For Al6Cu2Ir (P2/m), the pressure was sought at which the volume per atom equalled 14.490 Å³ to within 0.090 Å³. The runs used PET-OMAD-S in UPET 0.3.1. Only the settings 0, 4, 8, 12 and 16 GPa were available for the runs.

The search began at 0 GPa, which gave 16.215 Å³.

The run left the value too high. As pressure lowers the volume per atom, the setting was moved to 8 GPa, and the result was 15.236 Å³.

The last step had gone the right way but not far enough, so the next run was made at 12 GPa, further on. It gave 14.851 Å³.

A linear estimate from the last two runs put the target at about 15.8 GPa, so the next run was made at the nearest available setting, 16 GPa. It gave 14.509 Å³.

With the result within the tolerance around the target of 14.490 Å³, the search was complete after four runs.